**Finding the biaxial strain in the (110) plane that gives MgO (rock salt) a chosen band gap**

At which biaxial strain in the (110) plane does the band gap of MgO (rock salt) come to 6.1 eV, within 0.1 eV? This is answered with HSE06 in VASP. These calculations start from structures relaxed with r2SCAN. Runs are available only at 0, +1.2, +2.4 and +3.6 %.

A first run is made at 0 %. The result is 6.6 eV. Too high a result at the end of the range leaves only one direction open. The first run gave such a result. The next run therefore uses +1.2 %. It yields 6.3 eV. A straight line through the last two runs reaches the target at about +2.0 %. The nearest setting available is +2.4 %. It gives 6.1 eV. This meets the target of 6.1 eV within the tolerance. The search is complete.